To find the biaxial strain in the (001) plane at which ThLaW2B8 (Amm2) has an in-plane stress of -3.955 GPa within 0.800 GPa, runs at several settings are calculated with r2SCAN+D3(BJ)-ATM+SOC in the unnamed code. Calculations are available only at -1.5, -0.75, +0.75 and +1.5 %.

A first run at -1.5 % yields -8.328 GPa. So far the value is too low. It is known that more stretching needs more tensile stress, and this points to -0.75 % as the next setting. The calculation there gives -4.003 GPa. The target is reached within the tolerance, and the search finishes here.